We look for the share of Ge replaced by C that brings the volume per atom of Si7Ge8Sn (F-43m) to 21.0 Å³ within 0.6 Å³, calculating with MACE-MPA-0 in MACE. Within this protocol, a run can be made at each of 0, 12.5, 62.5, 87.5 and 100 %, and at no setting outside this list.

At 0 %, the starting point, the calculation gives 22.5 Å³. The value obtained at the extreme setting used first is too high. This leaves only the settings on one side to be examined, beginning with 12.5 %, for which the calculation gives 21.0 Å³. The deviation from the target is now within the tolerance. The search therefore ends after two runs.